The question: which of 11 crystals that contain gallium has a minimum direct gap of 3.63 eV, within 0.03 eV? The minimum direct gap is calculated with r2SCAN in VASP, for one candidate at a time. The table shows the formation energy for every candidate, taken from earlier calculations.

```
candidate           formation energy (eV/atom)
GaIn3S6 (R3)                             -0.71
Ga3In2As5 (Cm)                           -0.41
LaScGa2O6 (I-42m)                        -2.85
GaIn2AsP2 (Cc)                           -0.40
GaCd2CuS4 (I-42m)                        -0.73
Sc3Al3Ga2P8 (Cmm2)                       -0.78
Ga6SbAs3P2 (Cm)                          -0.39
GaCuSiO4 (Cc)                            -1.98
GaBAsP (Pmm2)                            -0.17
YGaP2 (P-4m2)                            -0.73
YSc2GaN4 (P4/mmm)                        -1.57
```

For crystals that contain gallium, earlier results link formation energy and minimum direct gap. Where the formation energy is higher, the minimum direct gap is mostly smaller. That steers the search.

The first candidate is GaIn2AsP2. Its minimum direct gap comes out at 0.97 eV.

The result is below the target. We move to LaScGa2O6, with a lower formation energy of -2.85 eV/atom. Its result is 3.61 eV.

That is the crystal we wanted. It took two runs.